This section searches 10 crystals that contain palladium for one whose shear modulus is 27 GPa, within 1 GPa. Each candidate is calculated separately with PBEsol in VASP 6.6.1.

Values of volume per atom from earlier calculations are available for all candidates and are given below.

<table>
<tr><th>candidate</th><th>structure</th><th>volume per atom (Å³)</th></tr>
<tr><td>NiPd</td><td>P-3m1</td><td>12.7</td></tr>
<tr><td>PdSb</td><td>NiAs type</td><td>20.2</td></tr>
<tr><td>Co3PdSi4</td><td>R3</td><td>11.4</td></tr>
<tr><td>ZrPdSi</td><td>half-Heusler</td><td>18.3</td></tr>
<tr><td>Cs2PdF6</td><td>Fm-3m</td><td>19.9</td></tr>
<tr><td>In2AuPd2</td><td>P3m1</td><td>18.9</td></tr>
<tr><td>InCu4Pd</td><td>F-43m</td><td>13.3</td></tr>
<tr><td>YInPd2</td><td>Heusler</td><td>18.7</td></tr>
<tr><td>NiPd</td><td>WC type</td><td>12.8</td></tr>
<tr><td>ScPd2Sn</td><td>Heusler</td><td>17.1</td></tr>
</table>

For crystals that contain palladium, a larger volume per atom has in earlier results usually been accompanied by a lower shear modulus. The next candidate was selected accordingly.

For the first candidate, Cs2PdF6, the shear modulus comes out as 7 GPa. The result lies below the target, so ScPd2Sn, whose volume per atom is smaller at 17.1 Å³, is calculated next. It yields 36 GPa. A linear estimate from the last two results places the target near a volume per atom of 18.0 Å³. The closest remaining candidate is ZrPdSi (18.3 Å³), which gives 62 GPa. For ZrPdSi, the value departs from the target against the expected trend. This shows that other factors besides the volume per atom play a part. The search continues. To lower the result, a candidate with a larger volume per atom is selected: In2AuPd2 (18.9 Å³), giving 27 GPa. This crystal is therefore the one sought.